Using PBEsol in Quantum ESPRESSO, we look for the share of S replaced by Se that brings the volume per atom of HgS (zinc blende) to 28.0 Å³, within 0.2 Å³. The runs are restricted to 0, 25, 50, 75 and 100 %. No other settings can be used.

The first run, at 25 %, gives 26.3 Å³.
Too low, then, and with one run there is no telling which direction helps. A run at 75 % follows and yields 28.0 Å³.
This meets the target of 28.0 Å³ within the tolerance, so no further runs are needed.